A target change in volume per atom among yttrium-doped crystals that contain oxygen

Candidates: 12 yttrium-doped crystals that contain oxygen. Target change in volume per atom: 3.9 %, within 0.2 %. Method: MACE-MPA-0 in MACE 0.3.16, one candidate at a time.

Earlier calculations supply the distance to the site's neighbours for each candidate. The table below gives them.

| candidate | crystal structure | defect | mean distance to neighbours (Å) |
|---|---|---|---|
| LaMg2TaO6 | R-3 | Y-doped, cell of 40 atoms | 2.32 |
| WO3 | P4/nmm | Y-doped, cell of 32 atoms | 2.16 |
| SrTiO3 | I4/mcm | Y-doped, cell of 40 atoms | 2.18 |
| CaSc2SnO6 | R3 | Y-doped, cell of 40 atoms | 2.27 |
| MgO2 | Pa-3 | Y-doped, cell of 48 atoms | 2.27 |
| Ba5Ta4O15 | P-3m1 | Y-doped, cell of 24 atoms | 2.80 |
| ScSbO4 | Cmmm | Y-doped, cell of 24 atoms | 2.23 |
| ZrO2 | P2_1/c | Y-doped, cell of 24 atoms | 2.31 |
| SrSiO3 | cubic perovskite | Y-doped, cell of 40 atoms | 2.55 |
| ZrHfO4 | Pc | Y-doped, cell of 24 atoms | 2.30 |
| ZrHf3O8 | Pmm2 | Y-doped, cell of 24 atoms | 2.27 |
| Zr2HfTiO8 | I-42m | Y-doped, cell of 24 atoms | 2.29 |

Earlier results for yttrium-doped crystals that contain oxygen show a trend. Those with a larger distance to the site's neighbours mostly have a smaller change in volume per atom. This guides the choice.

The opening candidate, Y-doped ScSbO4, yields 3.2 %.

The value lies below the target. A candidate with a smaller distance to the site's neighbours is needed. Y-doped SrTiO3, at 2.18 Å, gives 3.8 %.

This crystal meets the target of 3.9 %. The search stops.